**The formation energy of crystals of space group Imma and the search for a prescribed value**

Among 9 crystals of space group Imma, a crystal is sought whose formation energy is -0.6156 eV/atom, to within 0.0600 eV/atom. For this purpose the formation energy is calculated candidate by candidate with PET-MAD-S 1.6+D3(BJ) using UPET 0.3.1.

Values of the mean nearest-neighbour distance are available from earlier calculations for all candidates and are summarised in the following table.

```
candidate  mean nearest-neighbour distance (Å)
ZrSnS4                                  2.5636
ZrHfSi2S2                               2.5892
Li2BrCl                                 2.5997
Si2SnN4                                 1.8566
LiBiI4                                  3.0106
BaSrCl2F2                               2.7331
HfSnS4                                  2.5514
Si2GeN4                                 1.8151
ZnCdGeS4                                2.4172
```

Earlier results for crystals of space group Imma show that those with a larger mean nearest-neighbour distance mostly have a lower formation energy. This is used to guide the choice of candidates. A value of -1.4120 eV/atom results for ZrHfSi2S2, the first candidate. The value is too low. The next candidate is therefore HfSnS4, whose mean nearest-neighbour distance is smaller, at 2.5514 Å, and for which -1.2142 eV/atom is obtained. This result is too low, so a crystal with a smaller mean nearest-neighbour distance is taken next: ZnCdGeS4, with a mean nearest-neighbour distance of 2.4172 Å. It gives -0.6083 eV/atom. The result lies within the tolerance of the target, so this is the crystal that was looked for, and the search is concluded after three runs.